Screening crystals of space group P-3m1 that contain hydrogen for a given density

Which of 10 crystals of space group P-3m1 that contain hydrogen has a density of 3.305 g/cm³, within 0.200 g/cm³? We calculate the density one candidate at a time with PBE in VASP. We start from the mean atomic mass of each candidate, already available and shown below.

```
candidate     mean atomic mass (u)
Al2GaH9                         11
GaIn2H9                         26
CeCuSnH                         81
Ca2HN                           24
Sc2GaH9                         14
Sr2H3I                          51
CeCuSiH                         58
BaCaRe2H18                      26
Y2GaH9                          21
Ba2NaLiPd2H6                    44
```

Earlier results for crystals of space group P-3m1 that contain hydrogen show that those with a higher mean atomic mass mostly have a higher density. This guides the choice of candidates.

1. The first candidate is Ba2NaLiPd2H6, and its density comes out as 4.604 g/cm³.
2. The result exceeds the target. We move to a lower mean atomic mass and take GaIn2H9 (26 u), which yields 3.264 g/cm³.

With this, the crystal that was looked for is found.